Which of 13 crystals that contain fluorine has a minimum direct gap of 3.0 eV, within 0.2 eV? I worked through them one at a time with PBE calculations in GPAW. The crystal structures come from a prior PBEsol relaxation.

The table below gives the known mean atomic mass of each candidate.

| candidate | mean atomic mass (u) |
|---|---|
| NaF (rock salt) | 21 |
| Lu2Cl3F3 (P-6m2) | 64 |
| MoF3 (R-3c) | 38 |
| CdF2 (rutile) | 50 |
| Ag2ClF (P4/mmm) | 68 |
| LiPF6 (R-3) | 19 |
| BaBrF (P4/nmm) | 79 |
| Li2ZnCdF6 (R3) | 31 |
| MgF2 (rutile) | 21 |
| NaPF6 (Fm-3m) | 21 |
| Sc2Cl3F3 (P-6m2) | 32 |
| LiSbF6 (R-3) | 30 |
| Ca2MgF6 (Immm) | 24 |

Among crystals that contain fluorine, a higher mean atomic mass has mostly gone with a smaller minimum direct gap in earlier results. I relied on that when picking candidates.

I started with LiSbF6, which gives 4.9 eV.

Since the value is too high, the next choice is CdF2, whose mean atomic mass is higher at 50 u. The result is 2.9 eV.

So this is the crystal I was looking for.